Which of 11 single layers comes to an electron affinity of 4.215 eV, within 0.040 eV? Calculations with LDA in GPAW 26.7.0, made one candidate at a time, answer this. The structures used here had previously been relaxed with r2SCAN+D3(BJ). The table below lists the band gap of each candidate, taken from earlier calculations.

| candidate | band gap (eV) |
|---|---|
| SiS | 0.2 |
| HfS3 | 0.9 |
| Cd3Br4Cl2 | 3.4 |
| SrBiS2F | 0.7 |
| AlSe | 1.5 |
| InBr3 | 2.9 |
| BiBr3 | 2.9 |
| BiSbTe2Se | 0.7 |
| ZrHfSe3S | 0.5 |
| As | 0.8 |
| GeAs | 1.4 |

For single layers, earlier results indicate that the electron affinity is mostly smaller where the band gap is larger. I chose the candidates accordingly.

1. A first calculation for Cd3Br4Cl2 gave 4.105 eV.
2. The value was too low. InBr3 has a smaller band gap (2.9 eV) and gave 4.209 eV.

Its value matches the target of 4.215 eV within the tolerance, so this is the crystal I was looking for.